Find the biaxial strain in the (001) plane for which the mean nearest-neighbour distance of Si3Ge3N8 (Imm2) equals 1.8605 Å, within 0.0006 Å. The calculations use r2SCAN and run in VASP. A calculation is possible at 0, +1, +2 and +3 %, but at no other setting.

The first setting is 0 %. The value there is 1.8533 Å. The value so far is too low. We know that stretching a crystal usually moves its atoms apart. So the next setting is +1 %, on the side this points to. It gives 1.8604 Å. The run at +1 % gives 1.8604 Å, within the tolerance. The answer is +1 %, found after two runs.